Let's search 12 crystals that contain oxygen for one whose density comes to 9.212 g/cm³, within 0.200 g/cm³, calculating one candidate at a time with PBEsol in Quantum ESPRESSO. Each candidate comes with a known mean atomic mass:

<table>
<tr><th>candidate</th><th>mean atomic mass (u)</th></tr>
<tr><td>GaHO2 (Pmn2_1)</td><td>25.68</td></tr>
<tr><td>Na3AgO2 (R-3m)</td><td>34.81</td></tr>
<tr><td>SrRuO3 (Cmcm)</td><td>47.34</td></tr>
<tr><td>TaAsSe2O2 (Cmmm)</td><td>74.30</td></tr>
<tr><td>GaInO2 (R3m)</td><td>54.14</td></tr>
<tr><td>SrCaTiSnO6 (Pmmm)</td><td>39.03</td></tr>
<tr><td>HfCd2SiO6 (Cm)</td><td>52.74</td></tr>
<tr><td>SrCaAu4O8 (I-4)</td><td>74.54</td></tr>
<tr><td>ScAu2BiO4 (P-3m1)</td><td>88.98</td></tr>
<tr><td>ScGaBi2O6 (R-3)</td><td>62.86</td></tr>
<tr><td>CrIn2O6 (P-31m)</td><td>41.96</td></tr>
<tr><td>Nb2O5 (P2/m)</td><td>37.97</td></tr>
</table>

Going by earlier results for crystals that contain oxygen, those whose mean atomic mass is higher mostly have a density that is higher. That steers the next pick.

The search opens with TaAsSe2O2, with a density of 7.187 g/cm³.

The result lies below the target. The next candidate therefore has a higher mean atomic mass, namely ScAu2BiO4 at 88.98 u, and gives 9.488 g/cm³.

The value is too high. A crystal with a lower mean atomic mass is taken next, SrCaAu4O8 (74.54 u), and gives 9.271 g/cm³.

That matches 9.212 g/cm³, so the search ends here after three runs.